Which of the crystals of space group Fm-3m has the wanted mean nearest-neighbour distance?

The goal here is to find, among 13 crystals of space group Fm-3m, a crystal with a mean nearest-neighbour distance of 1.979 Å, within 0.050 Å. Each candidate is calculated separately with PET-OMat-S in UPET. The following table shows the known mean atomic mass of each candidate.

```
candidate   mean atomic mass (u)
Cs2LiSbI6                  115.6
Fe3Pb                       93.7
Cs3As                      118.4
Na2PtI6                    111.4
MnFePt6                    160.2
Ba2TaFeO6                   60.7
La2TiAlSe6                  82.6
Fe3Si                       48.9
Zn2Ni6C                     55.0
La2MnNiS6                   58.4
Cu7Si                       59.1
Cs2SnI6                    127.3
MgZnAg2H6                   31.1
```

Among crystals of space group Fm-3m, earlier results suggest that the mean nearest-neighbour distance is mostly larger when the mean atomic mass is higher. The search makes use of this trend. First, we calculate Ba2TaFeO6. The result is 2.199 Å. Too high. The next choice is Fe3Si, with a lower mean atomic mass of 48.9 u, and it yields 2.416 Å. Against the rule of thumb, Fe3Si took us further from the target. The mean atomic mass is clearly not the only factor, so the search continues. Since the result is above the target, we look for a lower mean atomic mass. MgZnAg2H6, at 31.1 u, gives 1.978 Å. That is close enough to 1.979 Å, and the search among the crystals is complete.